Which of these 12 crystals that contain magnesium has a minimum direct gap of 1.53 eV, within 0.10 eV? To answer that, the candidates were calculated one at a time with LDA in GPAW. The crystal structures themselves had been relaxed beforehand with a different method, PBEsol.

For each candidate, the mean atomic mass is already known, as listed below.

```json
[
  {"candidate": "MgZn2Pb3Te6 (P3m1)", "mean atomic mass (u)": 129},
  {"candidate": "MgZnAl4O8 (F-43m)", "mean atomic mass (u)": 23},
  {"candidate": "Mg3Te2Se (I-4m2)", "mean atomic mass (u)": 68},
  {"candidate": "MgTe2 (Pa-3)", "mean atomic mass (u)": 93},
  {"candidate": "MgCrO4 (I4_1/amd)", "mean atomic mass (u)": 23},
  {"candidate": "Mg2C (antifluorite)", "mean atomic mass (u)": 20},
  {"candidate": "Mg2AsI (R3m)", "mean atomic mass (u)": 63},
  {"candidate": "Mg4Te2SeS (Cm)", "mean atomic mass (u)": 58},
  {"candidate": "Mg2TiO4 (I-42d)", "mean atomic mass (u)": 23},
  {"candidate": "MgPbS2 (Pmmn)", "mean atomic mass (u)": 74},
  {"candidate": "MgCd2SeS2 (I-4m2)", "mean atomic mass (u)": 65},
  {"candidate": "BaNa2MgP2O8 (P-3m1)", "mean atomic mass (u)": 28}
]
```

A helpful pattern from earlier work on crystals that contain magnesium is that those with a higher mean atomic mass mostly have a smaller minimum direct gap. We can use that to decide which candidate to try.

1. For the first run I took MgCrO4, and the result is 1.94 eV.
2. The value is too high. Going to a higher mean atomic mass leads to BaNa2MgP2O8 at 28 u, which gives 4.92 eV.
3. The result for BaNa2MgP2O8 moved away from the target, against the rule of thumb, so the mean atomic mass is not all that counts. The search goes on. Since the value is above the target, a candidate with a higher mean atomic mass follows: MgTe2, at 93 u. Result: 0.95 eV.
4. From a linear estimate based on the last two results, a mean atomic mass of about 84 u is needed. Among the remaining crystals MgPbS2, at 74 u, is nearest to that. It gives 1.44 eV.

That does it: MgPbS2 gives 1.44 eV, within range of 1.53 eV, after four runs in total.